The task is to find which of 8 crystals of space group I4/mmm has a c-axis Drude plasma energy of 8.957 eV, within 0.200 eV. We shall calculate the c-axis Drude plasma energy with PBEsol in the unnamed plane-wave code, taking one candidate after another.

Earlier calculations provide the following values of the Fermi velocity for the candidates.

| candidate | mean Fermi velocity (×10⁵ m/s) |
|---|---|
| Pd2Mo | 1.98 |
| TaNb2 | 4.93 |
| TaAl2 | 5.13 |
| Au | 13.43 |
| Cu2Ir | 3.77 |
| Pd3Mo | 3.76 |
| YB2 | 5.38 |
| ZrF2 | 2.84 |

Among crystals of space group I4/mmm, a higher Fermi velocity has mostly gone with a higher c-axis Drude plasma energy in earlier results, and this helps us decide what to try next.

1. We begin with Pd3Mo, which gives a c-axis Drude plasma energy of 2.934 eV.
2. Too low. Following the rule of thumb, we move to a higher Fermi velocity and try YB2 (5.38 ×10⁵ m/s), which gives 6.865 eV.
3. That is too low, so we pick a crystal with a higher Fermi velocity: Au, whose Fermi velocity is 13.43 ×10⁵ m/s. It gives 8.900 eV.

That falls within the tolerance, so the search among the crystals is complete.